Search among point defects in crystals that contain cadmium for a given change in volume per atom

Target for this search: a change in volume per atom of -1.6 %, within 0.1 %, among 10 point defects in crystals that contain cadmium. The candidates are calculated one by one with PET-OMAD-S+D3(BJ) in UPET 0.3.1. From previous calculations, the following values of the distance to the site's neighbours are known for the candidates.

```
candidate,crystal structure,defect,mean distance to neighbours (Å)
ZnCdSeS,R3m,25% Br,2.711
Zn3Cd2Se4S,R3m,"Mg-doped, cell of 40 atoms",2.446
CdMoTeO6,P-42_1m,"Zn-doped, cell of 36 atoms",2.003
Zn4Cd8Te4Se5S3,P1,12.5% Au,2.599
MgZn3Cd2O6,C2,25% Sb,2.123
Sc2CdO4,R3m,"In-doped, cell of 28 atoms",2.089
Cd5Se2S3,I-4m2,20% Ag,2.479
ZnCdTe2,P-4m2,25% Ag,2.693
Cd2SeS,R-3m,"As-doped, cell of 28 atoms",2.709
Cd4Hg2SeS5,Cm,"Te-doped, cell of 36 atoms",2.737
```

The choice is guided by a trend seen in earlier results for point defects in crystals that contain cadmium: where the distance to the site's neighbours is larger, the change in volume per atom is mostly larger as well. Starting with MgZn3Cd2O6 with 25% Sb, the result was 1.1 %. The value lies above the target. The next calculation was for Zn-doped CdMoTeO6, which has a smaller distance to the site's neighbours (2.003 Å), and the result was -1.7 %. This identifies the crystal in question, and no further candidates were examined.